Pressure and the lattice parameter a of SiC (zinc blende)

MEAM calculations in LAMMPS locate the pressure that gives SiC (zinc blende) a lattice parameter a of 4.313 Å, within 0.002 Å. We can run calculations only at 0, 2, 4 and 8 GPa.

A first calculation at 0 GPa returns 4.359 Å. The current result is too high, and pressure usually shortens the lattice parameters. The search therefore tries 2 GPa next and obtains 4.347 Å. A straight line through the last two runs reaches the target at about 7.7 GPa. The nearest available setting is 8 GPa, which gives 4.312 Å. This lies within the tolerance around the target of 4.313 Å, so the search stops after three runs.